## Screening crystals of space group P3m1 by volume per atom

There are 9 crystals of space group P3m1 to choose from, and the aim is a volume per atom of 14.46 Å³, within 0.60 Å³. Each candidate's volume per atom is computed separately at the r2SCAN level in GPAW 26.7.0. The mean atomic mass is already known for every candidate and is listed in the following table.

| candidate | mean atomic mass (u) |
|---|---|
| YAlN2 | 36 |
| SnPb2C | 136 |
| Ge5Sn2C | 77 |
| ZrMoN2 | 54 |
| NaLi5Bi2 | 59 |
| Hg2TeSe | 152 |
| Hg3TeS2 | 132 |
| InCuAu2Sn | 138 |
| ZnBeSe2 | 58 |

In earlier results for crystals of space group P3m1, the mean atomic masses and volumes per atom have mostly risen together, a higher mean atomic mass usually meaning a larger volume per atom. The selection follows this pattern.

For InCuAu2Sn, the first crystal calculated, the volume per atom is 19.98 Å³.

This is too high, so a crystal with a lower mean atomic mass is taken next: Hg3TeS2, whose mean atomic mass is 132 u. It gives 29.27 Å³.

The calculation for Hg3TeS2 runs counter to the rule of thumb and takes the result further from the target. Clearly, the mean atomic mass is not the whole story, and the search continues. To lower the result, a candidate with a lower mean atomic mass is needed, and YAlN2 (36 u) is calculated next, giving 14.23 Å³.

This crystal therefore meets the requirement, and the search is complete.